Band gap of ScInO3 (R32) as a function of biaxial strain in the (0001) plane

At what biaxial strain in the (0001) plane does the band gap of ScInO3 (R32) reach 2.80 eV, within 0.02 eV? Calculations with PW91 in GPAW 26.7.0 answer this. Each crystal structure was first relaxed with r2SCAN, then used in these calculations. For this search, the available settings are -1, 0, +1 and +2 %. Values in between cannot be calculated.

Run one is at 0 %. It yields 2.94 eV.

That is too high. One run does not show which way to go. So a second run follows at +2 %. It gives 2.67 eV.

Next comes a linear estimate. The last two runs point to about +1.0 %. At +1 %, the closest setting, the result is 2.81 eV.

The result matches 2.80 eV within the tolerance. We stop here.